# Searching crystals of three elements for a wanted bulk modulus

Using MACE-MPA-0 in MACE 0.3.16, candidates among 14 crystals of three elements are calculated one by one until one has a bulk modulus within 7.00 GPa of 139.91 GPa.

Known volumes per atom of the candidates, from earlier calculations, are listed below.

| candidate | structure | volume per atom (Å³) |
|---|---|---|
| In2TeS | R-3m | 27.1 |
| ZnSnCl6 | R-3 | 25.2 |
| Al3InAu2 | Fmm2 | 19.0 |
| GaCuO2 | R3m | 12.6 |
| VFeAs2 | Pmn2_1 | 14.5 |
| BaCa2Sb2 | Cmc2_1 | 36.5 |
| ScVSi4 | F222 | 14.2 |
| LaNbC2 | P4/mmm | 14.9 |
| Al4As3P | P-43m | 22.6 |
| HfIrAs | half-Heusler | 19.2 |
| Ni3Ag2Sn2 | C2/m | 17.7 |
| NbMnSi2 | P2_1 | 14.4 |
| CoMoSi | P-62m | 12.4 |
| Rb6BiAs | P4/mmm | 42.4 |

To choose the next candidate, use the trend seen earlier for crystals of three elements: those with a larger volume per atom mostly have a lower bulk modulus.

The search begins with CoMoSi, which gives 261.78 GPa. The result lies above the target, so ZnSnCl6, whose volume per atom is larger at 25.2 Å³, is tried. It gives 18.95 GPa. Drawing a straight line through the last two results gives a volume per atom of about 18.8 Å³ for the target. Next, then, is Al3InAu2 (19.0 Å³), with 84.61 GPa. By a linear estimate from the last two results, the target lies at a volume per atom near 13.8 Å³. Closest among the rest is ScVSi4, at 14.2 Å³, which gives 140.95 GPa. Here the crystal meets the target of 139.91 GPa, and no further candidates need checking.